We want the strain along [0001] under uniaxial stress that brings the uniaxial stress of GaInCu2O4 (P-3m1) to -5.8 GPa. A deviation of up to 0.6 GPa is accepted. The runs use MACE-MPA-0, in MACE 0.3.16. Only a fixed set of settings is allowed: -2, -1, +1 and +2 %.

A first calculation at -1 % gives -2.8 GPa.

The current value is too high. It is known that more stretching needs more tensile stress. This points towards -2 %, which gives -5.7 GPa.

The target is met, so the search finishes.